Which biaxial strain in the (11-20) plane gives Ni3Sn2S2 (R-3m) a volume per atom of 16.573 Å³, within 0.030 Å³? Runs with PET-MAD-S 1.6 in UPET 0.3.1 are carried out until this is settled. Runs are available at 0, +1, +2 and +3 % and at no other settings.

The run at +3 % serves as a starting point and gives 16.923 Å³. It is known that stretching a crystal usually gives it more volume. With the present value too high, the search therefore continues with +1 %, and the result is 16.576 Å³. Since this is within the tolerance, the search is complete.